The aim is to find which of 11 crystals that contain palladium has a maximum atomic spin moment of 3.6 μB to within 0.1 μB. Candidates are taken one at a time and calculated with vdW-DF in SIESTA 5.4.2. We took the structures as relaxed with PBE and did not relax them again. The table below gives the density of states near the Fermi level for each candidate, taken from earlier calculations.

```
candidate   structure  DOS within 0.2 eV of the Fermi level (states/eV per atom)
FePd3            Pmmn                                                       0.61
Fe2CoPd         P-6m2                                                       1.25
Co4CuPd        P4/mmm                                                       1.47
Ti4CuPd        P4/mmm                                                       1.62
FePd3      Cu3Au type                                                       0.84
FePd3          I4/mmm                                                       0.68
NiPd             R-3m                                                       1.64
FePd3           Fm-3m                                                       0.66
FePd             R-3m                                                       0.91
Mn2CoPd         P-6m2                                                       0.60
CrPd3            R-3m                                                       1.22
```

In crystals that contain palladium, as earlier results show, the maximum atomic spin moment mostly decreases as the density of states near the Fermi level becomes higher. This served as our guide in the search. For FePd, the first candidate, the calculated maximum atomic spin moment is 3.0 μB. Since the value is too low, the next choice is FePd3 (I4/mmm), with a lower density of states near the Fermi level of 0.68 states/eV per atom. Its result is 3.3 μB. To bring the value up, we take Mn2CoPd, which has a lower density of states near the Fermi level (0.60 states/eV per atom). This gives 3.6 μB. Since this crystal meets the target, we stop here.